### A target formation energy among crystals of space group I-4

The task is to identify which of 9 crystals of space group I-4 reaches a formation energy of 0.2572 eV/atom within 0.0400 eV/atom. Calculations with PBEsol in VASP treat one candidate at a time. The table below lists the volume per atom of every candidate, taken from earlier calculations.

| candidate | volume per atom (Å³) |
|---|---|
| CaMgW2Se8 | 26.08 |
| InAgAuBSe4 | 22.73 |
| ScAlIn2N4 | 13.75 |
| VCu4O4 | 11.00 |
| LiIn2AgS4 | 23.12 |
| Zn2GePbP4 | 21.54 |
| ZnCu2GeTe4 | 26.62 |
| Sn9C | 29.87 |
| BAsO4 | 11.61 |

Among crystals of space group I-4, a larger volume per atom mostly goes with a higher formation energy, according to earlier results. The search makes use of this.

For Zn2GePbP4, the first candidate, the calculation gives -0.0795 eV/atom.

Because the result is too low, CaMgW2Se8 is calculated next. Its volume per atom of 26.08 Å³ is larger, and it yields -0.4505 eV/atom.

The result for CaMgW2Se8 moved away from the target, against the rule of thumb, so the volume per atom does not account for everything. The search continues. To raise the value, the next candidate is Sn9C, with a larger volume per atom of 29.87 Å³. Its result is 0.2337 eV/atom.

With this result the search for a crystal matching 0.2572 eV/atom is complete.